From a set of 12 crystals of space group Pm-3m that contain nitrogen, a crystal with an elastic constant C44 of 50 GPa, within 5 GPa, is to be found by successive PBEsol calculations with Quantum ESPRESSO. Below, the candidates are given with the formation energy known from earlier calculations.

```
candidate  formation energy (eV/atom)
Ti3NbN4                        -1.768
Sr3SbN                         -1.010
Cr3InN                         -0.171
HfTi3CN3                       -1.716
La3InN                         -0.938
Sc3AlN4                        -1.808
Cr3AlN                         -0.393
La3AlN                         -0.808
Zr3HfCN3                       -1.739
Ca3BiN                         -1.128
Zr3HfN4                        -1.968
Zr4C3N                         -1.236
```

Among crystals of space group Pm-3m that contain nitrogen, a lower elastic constant C44 has mostly been found together with a higher formation energy in earlier work. The selection is guided accordingly. Calculation of the first candidate, La3AlN, gives 40 GPa. Since this result is too low, a crystal with a lower formation energy is selected next: La3InN, with -0.938 eV/atom, which gives 41 GPa. As the result is too low, Sr3SbN is calculated next, its formation energy of -1.010 eV/atom being lower. It yields 39 GPa. This result for Sr3SbN runs counter to the rule of thumb, so the formation energy cannot be the sole determining factor. The search continues with the remaining candidates. As the result is too low, Ca3BiN is calculated next, its formation energy of -1.128 eV/atom being lower. It yields 52 GPa. The target of 50 GPa is thus met by this crystal, and no further candidates were examined.